Question: which of 12 crystals of space group C2 that contain oxygen reaches a Young's modulus of 30 GPa, to within 6 GPa? Candidates are run one after another with PBE in the unnamed code. Here is the formation energy for each candidate, taken from earlier calculations.

| candidate | formation energy (eV/atom) |
|---|---|
| YScSi2O7 | -3.1886 |
| Si2GeO6 | -2.3682 |
| LuB3O6 | -2.7141 |
| Ti2GeO6 | -2.5410 |
| ScGaSi2O7 | -2.7055 |
| Sc2B2S5O | -1.3485 |
| LaYTa2O8 | -3.2332 |
| Sc4SeS2O3 | -2.4408 |
| LuScSi2O7 | -3.1680 |
| SrAg4PbO4 | -0.8470 |
| ScB3O6 | -2.6861 |
| V2MnCdO7 | -2.0302 |

Earlier results for crystals of space group C2 that contain oxygen show that those with a higher formation energy mostly have a lower Young's modulus. This helps decide which candidate to try next.

1. The search begins with ScGaSi2O7, at 180 GPa.
2. The result is above the target, so the next candidate should have a higher formation energy. SrAg4PbO4, with -0.8470 eV/atom, comes out at 30 GPa.

This crystal is the one we were after, and the search ends.